PBE+D3(BJ) calculations in GPAW 26.7.0 are run on 9 sheets that contain bromine, one at a time, until one shows an effective hole mass of 0.94 mₑ within 0.05 mₑ.

From earlier calculations, the candidates have the following band gaps:

```
candidate,form,band gap (eV)
NaLiNb2Br12,2 layers,1.39
GaAgBr4,2 layers,1.23
Sb2IBrO2,single layer,1.23
ScNbBr2N2,single layer,0.85
MgZnBr4,single layer,3.52
ZrBrN,2 layers,1.83
Bi2I3Br3,2 layers,2.46
AgSbBr4,2 layers,1.39
YBr3,2 layers,3.85
```

Among sheets that contain bromine, a larger band gap has mostly gone with a larger effective hole mass in earlier results, and the search uses this. We begin with YBr3. Its effective hole mass comes out as 1.76 mₑ. The value is too high. Moving to a smaller band gap, we take Bi2I3Br3, whose band gap is 2.46 eV, and obtain 1.66 mₑ. The last result is above the target, so GaAgBr4 follows, whose band gap of 1.23 eV is smaller. It yields 0.96 mₑ. This is the crystal the search was looking for. It took three runs.